# Searching crystals that contain tin for a target bulk modulus

This entry identifies which of 8 crystals that contain tin has a bulk modulus of 43.46 GPa, within 6.00 GPa. It calculates the bulk modulus for one candidate at a time with MACE-MPA-0+D3(BJ) in MACE 0.3.16.

For each candidate, the volume per atom is already known from earlier calculations:

| candidate | structure | volume per atom (Å³) |
|---|---|---|
| SrTi2SnO6 | Fm-3m | 12.061 |
| CdSn5O6 | Cm | 18.012 |
| SnCO4 | I-4 | 12.816 |
| Sr6GeSnO2 | Pmma | 25.665 |
| Sr2TiSnO6 | Fm-3m | 12.744 |
| SnS2 | CdI2 type | 22.198 |
| SnO2 | rutile | 12.329 |
| SiSn3C4 | P-43m | 14.497 |

In earlier results for crystals that contain tin, the bulk modulus is mostly lower when the volume per atom is larger. The candidates are chosen with this in mind.

A calculation for Sr2TiSnO6, the first candidate, gives a bulk modulus of 162.43 GPa. Too high. A candidate with a larger volume per atom follows, namely SnS2 at 22.198 Å³, and yields 42.24 GPa. The search ends here, after two runs, with this crystal as the answer.